### Searching crystals that contain indium for a target longitudinal speed of sound

Search among 10 crystals that contain indium for a longitudinal speed of sound of 3.32 km/s within 0.06 km/s, calculating one candidate at a time with PET-OMat-S in UPET 0.3.1. The table gives the mean nearest-neighbour distance of each candidate, taken from earlier calculations.

```
candidate,mean nearest-neighbour distance (Å)
Al2In3P5 (R3m),2.4531
AlGa3In4As4P4 (P1),2.4762
Al4In2As3P3 (Cm),2.4487
Al5InSb4As2 (Cm),2.5926
Ga3InSb2As2 (P3m1),2.6002
LaIn3 (Cu3Au type),3.3914
Al3In2As5 (R3m),2.5146
AlInAs2 (R3m),2.5282
InAlSb2 (R3m),2.7402
Ga2In2SbAs3 (Pm),2.5672
```

Among crystals that contain indium, a larger mean nearest-neighbour distance has mostly gone with a lower longitudinal speed of sound in earlier results. The choice follows this.

First candidate: AlInAs2, longitudinal speed of sound 4.61 km/s. To bring the result down, LaIn3 was tried, having a larger mean nearest-neighbour distance of 3.3914 Å. It gives 3.34 km/s. This crystal lies within tolerance of the target, and the search is complete.